### Finding the pressure that gives TiSnC2 (R-3m) the wanted volume per atom

For TiSnC2 (R-3m), we look for the pressure at which the volume per atom comes to 11.929 Å³, allowing 0.020 Å³ either way. We use PBE in SIESTA for each calculation. Only the settings 0, 1.5, 3 and 6 GPa can be used for the runs, so we have to pick from this list.

For a start, we try 0 GPa, which gives 12.126 Å³. The current result is too high. We can use what we know, namely that pressure lowers the volume per atom, to pick 1.5 GPa as the next setting. It gives 12.028 Å³. If we draw a straight line through the last two results, it hits the target at about 3.0 GPa. We run the nearest available setting, 3 GPa, and get 11.933 Å³. We have hit the target of 11.929 Å³ closely enough, so no more runs are needed. In total the search took three runs.